# Looking among crystals that contain copper for a given bulk modulus

I go through 11 crystals that contain copper one by one, calculating the bulk modulus with SevenNet-l3i5 in SevenNet, until one is within 6.0 GPa of 85.2 GPa. The volume per atom of every candidate is known from earlier calculations. I list them here.

```
candidate      structure  volume per atom (Å³)
Cu2IBr            Pmc2_1                25.737
CoCu5Sn6             R-3                18.809
CuAg5Sn2            Pmm2                18.736
Zr2CuPt           P4/mmm                18.179
NiCuSn8             C222                24.020
Ti2CoCu2Pt2Ru       Pmmm                13.810
ZnCdCu2O4         P4/mmm                10.826
YGaCu2S4             I-4                21.348
CuBiO3              R-3c                13.935
Al8CoCuRh2Ru4       Cmmm                13.390
Cs2CuPBr6         P4/mmm                31.172
```

Among crystals that contain copper, a larger volume per atom has mostly gone with a lower bulk modulus in earlier results, so I let the volume per atom guide my choice. I begin with Al8CoCuRh2Ru4 and get 189.0 GPa. That is above the target. I move to a larger volume per atom and take NiCuSn8 (24.020 Å³), which gives 49.6 GPa. Drawing a straight line through the last two points, I expect the target near a volume per atom of 21.305 Å³. I take YGaCu2S4 (21.348 Å³) and get 63.4 GPa. Linear estimate: a volume per atom of about 17.127 Å³. Among the remaining crystals Zr2CuPt comes closest at 18.179 Å³. It gives 131.0 GPa. Taking the last two results as a straight line, the target lies at a volume per atom near 20.326 Å³, so I calculate CoCu5Sn6 (18.809 Å³) next: 79.4 GPa. This is the crystal I was looking for, and the search ends after five runs.